Target: a minimum direct gap of 6.14 eV, within 0.20 eV, among 9 crystals of two elements. Each candidate is calculated in turn with TPSS in VASP 6.6.1. Prior to the calculations, each structure was relaxed with PBEsol. Each candidate's mean atomic mass is available beforehand, as listed here.

```
candidate  structure  mean atomic mass (u)
PbTe       rock salt                167.40
SiSn        P6_3/mmc                 73.40
OsSb2           Pnnm                144.58
BaCl2          P-62m                 69.41
TiO2            Pbca                 26.62
Al2O3           R-3c                 20.39
HfO2          P2_1/c                 70.16
GeO2          P3_221                 34.88
WO3           P4/ncc                 57.96
```

For crystals of two elements, earlier results link a higher mean atomic mass to a smaller minimum direct gap in most cases. The choice of candidates follows that trend.

First up is WO3, at 1.00 eV. Since the result falls short, Al2O3 is chosen for its lower mean atomic mass of 20.39 u. Result: 6.25 eV. Since this crystal fits, the search stops after two runs.